# Tuning the product of resistivity and mean free path of Rb (bcc) by changing the biaxial strain in the (111) plane

Here we want to know what biaxial strain in the (111) plane brings the product of resistivity and mean free path of Rb (bcc) to 25.05 ×10⁻¹⁶ Ω m², within a tolerance of 0.03 ×10⁻¹⁶ Ω m². Each step is a calculation with PBE using VASP. One detail to keep in mind is that the crystal structures were relaxed with PBEsol before these calculations were made. Before you choose, check which settings are available. The calculations exist only for 0, +0.8, +1.6 and +2.4 %.

Our first try is at 0 %, and it gives 24.86 ×10⁻¹⁶ Ω m².
With the first run at the end of the range and its value too low, the settings on one side are all that is left. The run with +0.8 % gives 25.05 ×10⁻¹⁶ Ω m².
That is within the tolerance of the target, so the search is finished.